### Determination of the strain along [001] under uniaxial stress at which RuAsP (Pmn2_1) attains a specified maximum zone-centre phonon frequency without LO shift

The maximum zone-centre phonon frequency without LO shift of RuAsP (Pmn2_1) is to be brought to 443.31 cm⁻¹, within 0.80 cm⁻¹, by adjusting the strain along [001] under uniaxial stress. Each run is a PBE calculation in VASP. Only the settings -2.25, -1.5, -0.75 and 0 % may be used for the runs.

The initial run is made at 0 % and gives 437.95 cm⁻¹.

The search began at the end of the range. That first value was too low. So the remaining settings all lie on one side. Next comes -1.5 %, which gives 448.16 cm⁻¹.

A linear estimate from the last two results places the target near -0.79 %. The closest setting that can be used is -0.75 %, which yields 443.10 cm⁻¹.

This falls within the tolerance of the target, so the search ends.